Calculations with LDA in Elk, one candidate at a time, are used to find which of 11 crystals that contain tellurium has a Fermi velocity of 5.191 ×10⁵ m/s, within 0.200 ×10⁵ m/s. A relaxation with PBE+D3(BJ) preceded these calculations and provided the crystal structures.

The following table gives the known mean atomic mass of each candidate.

| candidate | structure | mean atomic mass (u) |
|---|---|---|
| InTe | rock salt | 121.21 |
| PtTe2 | CdI2 type | 150.09 |
| ReTeS | R3m | 115.29 |
| HfTe2 | CdI2 type | 144.56 |
| TiTe2 | CdI2 type | 101.02 |
| BiTe | P6_3/mmc | 168.29 |
| VTe2 | CdI2 type | 102.05 |
| ZrTe2 | CdI2 type | 115.47 |
| TaTeS | R3m | 113.54 |
| PdTe2 | CdI2 type | 120.54 |
| PtTe | R-3m | 161.34 |

For crystals that contain tellurium, earlier results suggest that the Fermi velocity tends to be higher when the mean atomic mass is higher. We let this guide the search. For the first candidate, VTe2, we obtain a Fermi velocity of 2.880 ×10⁵ m/s. This is too low, so we turn to a crystal with a higher mean atomic mass: InTe, with 121.21 u. It gives 10.079 ×10⁵ m/s. Drawing a straight line through the last two points, we expect the target near a mean atomic mass of 108.20 u. The closest remaining candidate is TaTeS, at 113.54 u, which yields 2.197 ×10⁵ m/s. The linear estimate from the last two results is a mean atomic mass of about 116.45 u. We take ZrTe2, whose mean atomic mass of 115.47 u is nearest, and obtain 5.315 ×10⁵ m/s. This is the crystal we were looking for, so the search ends after four runs.